I want to find the strain along [110] under uniaxial stress at which the volume per atom of BaSnO3 (cubic perovskite) reaches 14.40 Å³, within 0.01 Å³, using PBE+rVV10L calculations in VASP 6.6.1. For this, I am restricted to runs at -1.5, -0.75, 0, +0.75 and +1.5 %.

The first run, at 0 %, gives 14.51 Å³. So far the result is too high. I know that stretching a crystal usually gives it more volume, so the next setting to try was -1.5 %. It gave 14.39 Å³. That matches 14.40 Å³ within tolerance. Done.